Matching a target formation energy among crystals that contain strontium

Among 11 crystals that contain strontium, a crystal with a formation energy of -2.1264 eV/atom, within 0.1000 eV/atom, was sought. Candidates were calculated one after another with PBEsol in VASP. The following table gives the volume per atom of the candidates, as found in earlier calculations.

| candidate | structure | volume per atom (Å³) |
|---|---|---|
| BaSrTaAlO6 | F-43m | 12.153 |
| SrSn2As2 | R-3m | 27.127 |
| SrSc2PbO6 | P4/mmm | 13.676 |
| SrYPb6 | Fm-3m | 28.834 |
| Ba3SrBi2O9 | P-3m1 | 16.508 |
| Sr2HfTiO6 | P4/m | 12.690 |
| SrTaNiAs2 | I-4m2 | 20.105 |
| SrSiP | R3 | 22.843 |
| SrCa3Nb2O9 | P-3m1 | 14.856 |
| SrZrO3 | P4/mbm | 13.787 |
| Sr3GeTe | P3m1 | 35.251 |

Since earlier results for crystals that contain strontium had mostly paired a larger volume per atom with a higher formation energy, this relation was used to pick the next candidate. The first candidate was Sr2HfTiO6, with a formation energy of -3.3651 eV/atom. The value lay below the target. SrSiP, with a larger volume per atom of 22.843 Å³, was calculated next and gave -0.4823 eV/atom. The linear estimate from the last two results pointed to a volume per atom of about 17.053 Å³, and Ba3SrBi2O9, whose volume per atom was 16.508 Å³, came closest of the remaining crystals. It gave -2.0726 eV/atom. This was the crystal that had been looked for, and the search ended.